Screening crystals of space group P-4m2 by elastic constant C33

This search goes through 10 crystals of space group P-4m2 looking for an elastic constant C33 of 374.00 GPa within 10.00 GPa. The elastic constant C33 of each candidate comes from a separate PET-MAD-S 1.6 calculation in UPET 0.3.1. For reference, the candidates and their volumes per atom from earlier calculations are:

```
candidate,volume per atom (Å³)
Al3Ga3Cu2,14.76
BeHgS2,19.51
KNaPbN2,20.93
ZrSnSe4,25.74
SiGe3,22.13
Co2NF,9.75
ZnCdTe2,31.71
AlBN2,8.04
Ag2Au2PdSb,21.12
ScAlAs2,25.65
```

Previous results for crystals of space group P-4m2 show elastic constant C33 mostly decreasing as volume per atom increases, so the candidates are chosen with that in mind. For SiGe3, the first candidate, we get 111.05 GPa. We need to go up, so we try Co2NF, whose volume per atom of 9.75 Å³ is smaller. The calculation gives 377.76 GPa. This is the crystal we were looking for, and the search ends here.